**Tuning the maximum zone-centre phonon frequency without LO shift of NiSi2 (fluorite) by pressure**

For NiSi2 (fluorite), we look for the pressure that gives a maximum zone-centre phonon frequency without LO shift of 324.0 cm⁻¹ within 0.9 cm⁻¹. The maximum zone-centre phonon frequency without LO shift is calculated with PBE, using VASP. For this question, the set of allowed settings is fixed: 0, 1.5, 3 and 4.5 GPa.

The first setting tried is 0 GPa, which gives 311.9 cm⁻¹. The result of the first run, made at the edge of the range of settings, was below the target. This leaves settings on one side only. Of these, 3 GPa is run next, with the result 324.6 cm⁻¹. The result meets the target of 324.0 cm⁻¹ within the tolerance. The search stops here.